We're looking through 10 films with (100) faces for a work function of 4.858 eV, with a tolerance of 0.050 eV. The work function of each candidate is calculated with PBEsol in GPAW as we go.

So we start from what earlier calculations give for the mean nearest-neighbour distance of each candidate:

| candidate | crystal structure | film | mean nearest-neighbour distance (Å) |
|---|---|---|---|
| La2Sb2PTe(100) | – | 9 Å, P at the surface | 2.86 |
| LaRhGe3(100) | I4mm | 4.4 Å | 2.60 |
| Mn2AlB2(100) | Cmmm | 8.6 Å | 2.00 |
| LaCo2B2(100) | I4/mmm | 3.6 Å | 2.08 |
| CrO2(100) | P4_2/mnm | 6.6 Å | 1.82 |
| Ba2Bi(100) | I4/mmm | 5.2 Å | 3.48 |
| TiGa3(100) | – | 8 Å, Ga at the surface | 2.67 |
| TiNiSiGe(100) | Pmn2_1 | 5.8 Å | 2.42 |
| ScAu2(100) | I4/mmm | 3.5 Å | 2.68 |
| SiC(100) | Ama2 | 4.3 Å | 1.74 |

Here is what guides the choice: among films with (100) faces, a larger mean nearest-neighbour distance mostly goes with a smaller work function, going by earlier results.

First up is ScAu2(100), at 4.397 eV.

This undershoots. The search turns to TiNiSiGe(100), whose mean nearest-neighbour distance is smaller at 2.42 Å. The result is 4.499 eV.

The result lies below the target. The next candidate therefore has a smaller mean nearest-neighbour distance, namely LaCo2B2(100) at 2.08 Å, and gives 3.547 eV.

So LaCo2B2(100) is a step the wrong way, which tells us there's more to this than the mean nearest-neighbour distance. We are below the target and go to a smaller mean nearest-neighbour distance: the calculation for SiC(100), with a mean nearest-neighbour distance of 1.74 Å, yields 4.844 eV.

So the search ends at SiC(100), with 4.844 eV, after four runs.